We searched 11 crystals that contain tantalum for one with a formation energy of -0.471 eV/atom, to within 0.090 eV/atom. Candidates were calculated one after the other with PBE in SIESTA.

The mean atomic mass of every candidate is known in advance and is listed below.

```json
[
  {"candidate": "TaVW2", "structure": "P2/m", "mean atomic mass (u)": 149.89},
  {"candidate": "Ta4Ge3C", "structure": "Pm", "mean atomic mass (u)": 119.21},
  {"candidate": "TaNbC2", "structure": "R-3m", "mean atomic mass (u)": 74.47},
  {"candidate": "TiTaPb2O6", "structure": "Fm-3m", "mean atomic mass (u)": 73.92},
  {"candidate": "TaWCN", "structure": "Cm", "mean atomic mass (u)": 97.70},
  {"candidate": "ScTaS2", "structure": "P-3m1", "mean atomic mass (u)": 72.51},
  {"candidate": "Sr2TiTaO6", "structure": "Fm-3m", "mean atomic mass (u)": 50.01},
  {"candidate": "TaNbC2", "structure": "Pmma", "mean atomic mass (u)": 74.47},
  {"candidate": "TaFePb2S6", "structure": "Fm-3m", "mean atomic mass (u)": 84.36},
  {"candidate": "TaNb3C4", "structure": "Cmmm", "mean atomic mass (u)": 63.46},
  {"candidate": "TaNb3P4", "structure": "Cmmm", "mean atomic mass (u)": 72.95}
]
```

Earlier results for crystals that contain tantalum show that those with a higher mean atomic mass mostly have a higher formation energy. We use this to guide the choice of candidates. Starting with TaVW2, we obtain a formation energy of -0.057 eV/atom. Too high a value calls for a lower mean atomic mass. The next candidate is Ta4Ge3C, at 119.21 u, and it gives 0.206 eV/atom. With Ta4Ge3C, the result went the wrong way, which means the mean atomic mass is not all that counts. We nevertheless continue the search. Since the result is too high, we moved to a lower mean atomic mass and calculated TaFePb2S6 (84.36 u), obtaining -0.445 eV/atom. This crystal therefore meets the requirement, and no further candidates need to be calculated.